The volume per atom of GaB7P4N4 (Pmm2) depends on the pressure. Using PBE+D3(BJ) in VASP 6.6.1, we search for the setting that brings it to 12.092 Å³, within 0.050 Å³. Each run must use one of the following settings: 0, 1, 2 and 3 GPa.

At 0 GPa, the calculation yields 12.436 Å³. It is known that pressure lowers the volume per atom. With the present value too high, the search therefore continues with 2 GPa, and the result is 11.746 Å³. From the last two runs, a linear estimate gives about 1.0 GPa. The next run is made at 1 GPa, the setting closest to it, with the result 12.084 Å³. This agrees with the target of 12.092 Å³ within the tolerance, which concludes the search after three runs.